Here's the question: at which shear strain between [0001] and [1-100] does the mean nearest-neighbour distance of Rb2SI3Br3 (R3m) reach 2.8353 Å, to within 0.0009 Å? We answer it with PBEsol calculations in GPAW. Before guessing, remember that the setting can only be 0, +1.5, +3 and +4.5 %, because those are the runs we are able to do.

Our first run is at 0 %, and it returns 2.8541 Å. Look at where we started: an end of the range, and the value was already too high. Only one direction is left, so we go to +1.5 %, which gives 2.8491 Å. Drawing a straight line through these two points, the target falls at roughly +5.6 %. We go to +4.5 %, the closest setting we can use, and get 2.8353 Å. Close enough to 2.8353 Å, and the search ends after three runs.

Here are all the runs from above, listed in the order they were done.

```
strain (%)  mean nearest-neighbour distance (Å)
0                                        2.8541
1.5                                      2.8491
4.5                                      2.8353
```